# Selecting one of the films that contain tin by ionisation energy

Which of 12 films that contain tin has an ionisation energy of 5.965 eV, within 0.080 eV? To answer this, candidates are calculated one after another using PBEsol in VASP 6.6.1. Earlier calculations give the following values of band gap for the candidates.

| candidate | crystal structure | film | band gap (eV) |
|---|---|---|---|
| Si5Sn(100) | I-4m2 | 7.9 Å, H-capped | 0.753 |
| ZnSnTeSe(11-20) | R3m | 8.1 Å | 0.995 |
| SiGe4Sn(11-20) | P3m1 | 6.1 Å, H-capped | 1.172 |
| Si2GeSnC2(11-20) | P3m1 | 3.5 Å | 0.577 |
| Si3Ge2Sn(100) | Imm2 | 6.0 Å, H-capped | 1.008 |
| SnS2(001) | Fd-3m | 5.2 Å | 1.300 |
| Sc2SnO5(001) | Cmcm | 15.7 Å | 3.357 |
| MgCdSnO4(010) | – | 10 Å, Mg at the surface | 1.354 |
| GeSnO4(100) | P-42_1m | 6.9 Å | 1.812 |
| ZrSnS4(110) | Imma | 5.1 Å | 1.157 |
| SiGe2Sn(110) | I-42d | 8.2 Å, H-capped | 1.054 |
| HfSnS4(010) | Pc | 6.3 Å | 0.813 |

Earlier results for films that contain tin show that those with a larger band gap mostly have a higher ionisation energy, and this guides the choice of candidates.

A first calculation, for SiGe4Sn(11-20), returns 4.639 eV.

The value falls short of the target, so the next candidate should have a larger band gap. GeSnO4(100), at 1.812 eV, gives 8.038 eV.

Drawing a straight line through the two latest results gives a band gap of about 1.422 eV. MgCdSnO4(010), with 1.354 eV, is the nearest of those remaining and gives 6.573 eV.

With the value above the target, a candidate with a smaller band gap is needed, and SnS2(001) (1.300 eV) gives 5.910 eV.

That matches the target of 5.965 eV to within tolerance, so this crystal is the one sought, found after four runs.